Which biaxial strain in the (10-10) plane gives InN (wurtzite) a mean nearest-neighbour distance of 2.1617 Å, within 0.0020 Å? Calculations with PET-OMat-S in UPET will tell us. Our options for the calculation are -4.5, -3, -1.5 and 0 %. Any answer has to be one of these.

Starting with 0 %, the result is 2.1846 Å. Here is the reasoning. The value is too high, and stretching a crystal usually moves its atoms apart. Following that, we pick -1.5 % and get 2.1723 Å.

Put a straight line through the last two results and it crosses the target around -2.8 %. The closest setting on offer is -3 %, which gives 2.1616 Å. That is within the tolerance, so we stop.